Biaxial strain in the (110) plane needed for a given mean nearest-neighbour distance in BaSrHf2O6 (P4/mmm)

We look for the biaxial strain in the (110) plane that brings the mean nearest-neighbour distance of BaSrHf2O6 (P4/mmm) to 2.2362 Å, within 0.0010 Å, using PBE calculations in VASP. The accessible settings are limited to -0.8, 0, +0.8 and +1.6 %.

The search starts at 0 %, which gives 2.2477 Å. The result so far is too high. As stretching a crystal usually moves its atoms apart, the search moves to -0.8 %, which yields 2.2365 Å. This matches the target of 2.2362 Å within the tolerance, so the search ends after two runs.